The following question is considered: which of 15 films with (100) faces has an ionisation energy of 5.243 eV, within 0.100 eV? The ionisation energy is obtained with r2SCAN in the unnamed code, one candidate after another. For each candidate, the band gap has already been calculated. The values are given below.

```
candidate           crystal structure    film  band gap (eV)
GaInAg2Se4(100)                   I-4  15.0 Å            0.7
TiO2(100)                        Pbcn   4.5 Å            3.5
Cd2SiSnP4(100)                    I-4  14.4 Å            1.2
LaTaSiGeO8(100)                 I-4m2   6.9 Å            3.4
Ca2SnO4(100)                     Pbam   8.6 Å            2.1
LaBiTeO2(100)                    I4mm   4.0 Å            1.9
ZnHgSe2(100)                   Pna2_1   3.6 Å            1.7
Mg2Cd2HgTeSe4(100)                 C2   4.8 Å            1.6
Ga3As2P(100)                    I-4m2   8.0 Å            1.3
SrBiClO2(100)                    Cmcm   5.7 Å            2.9
Rb2SiI5Br(100)                   I4mm  11.8 Å            0.7
SrAlGaSe4(100)                 P4/nbm  15.3 Å            2.5
KLaTi2O6(100)                   I-42m  10.9 Å            2.8
GaAlN2(100)                     P-4m2   4.7 Å            1.7
GaIn4Sb5(100)                   I-4m2   4.6 Å            1.0
```

Earlier results for films with (100) faces show that those with a larger band gap mostly have a higher ionisation energy. This is used to guide the choice of candidates. For the first candidate, Mg2Cd2HgTeSe4(100), the calculation gives 5.911 eV. Since the value exceeds the target, a candidate with a smaller band gap is chosen, namely GaIn4Sb5(100) (1.0 eV). The calculation yields 4.974 eV. A straight line through the last two results places the target at a band gap of about 1.2 eV. Of the candidates left, Cd2SiSnP4(100) comes nearest, with 1.2 eV, and it gives 5.144 eV. This crystal is therefore the one that was sought, and the search ends.